### Picking one of the crystals of space group P3m1 by its effective hole mass

Among 14 crystals of space group P3m1, which one comes to an effective hole mass of 1.0 mₑ, within 0.1 mₑ? To find out, rev-vdW-DF2 calculations are run in VASP, one crystal at a time. From previous calculations, the band gaps of the candidates are:

```
candidate     band gap (eV)
AlGa2BN4                2.5
Zn2SnTe3                0.4
ZrHfSn2Se4S4            0.5
Hf4SeS7                 0.5
CaPb2I6                 2.3
Ag2PbPI                 0.6
Ga7InSe7S               0.6
Ga2InBN4                0.9
PtSnS4                  0.7
TiSi3C4                 1.0
ScGa2BN4                1.9
Ba3SnI8                 1.6
CuBiNF                  0.5
Ca3SnCl8                2.5
```

In previous results for crystals of space group P3m1, the effective hole mass is mostly larger when the band gap is larger. That trend guides which candidate to try.

The search begins with Ba3SnI8, whose effective hole mass is 2.1 mₑ. Above the target. Next is PtSnS4, with a band gap of 0.7 eV, which is smaller. The calculation gives 1.1 mₑ. This crystal is the one that was looked for, so the search stops here.